For SiC (R3m), the biaxial strain in the (0001) plane is varied until the effective hole mass reaches 0.658 mₑ within 0.020 mₑ. Each run is a PBEsol calculation in VASP. No values are stored for settings other than -1, -0.5, 0, +0.5 and +1 %.

First, at 0 %: 0.622 mₑ. One run cannot show the direction, and this one came out too low. The next run, at −0.5 %, gives 0.723 mₑ. The search ends without a match. Results for the neighbouring settings −0.5 % and 0 % enclose the target of 0.658 mₑ, yet both fall outside the tolerance. Of the two, 0 % comes closest, at 0.622 mₑ. Linear interpolation places the target at about −0.18 %.